Au (fcc): search over share of Au replaced by Rh for a target maximum zone-centre vibration frequency

Using PBEsol in Quantum ESPRESSO 7.5, I vary the share of Au replaced by Rh until the maximum zone-centre vibration frequency of Au (fcc) is 184.2 cm⁻¹ to within 4.0 cm⁻¹. The settings open to me are 0, 25, 75 and 100 %, and nothing else.

The first run, at 0 %, gives 149.7 cm⁻¹.

My starting point was already at the end of the range, and the result there was too low. That leaves only one direction to go, so the next run was 75 %, which gave 216.4 cm⁻¹.

The last two runs, joined by a straight line, point to about 39 %. The closest I can take is 25 %, which gives 183.2 cm⁻¹.

Close enough to 184.2 cm⁻¹. Search done.

For the record, these are all the runs in the order they were made.

```
share replaced (%)  max. vibration at Γ (cm⁻¹)
0                                        149.7
75                                       216.4
25                                       183.2
```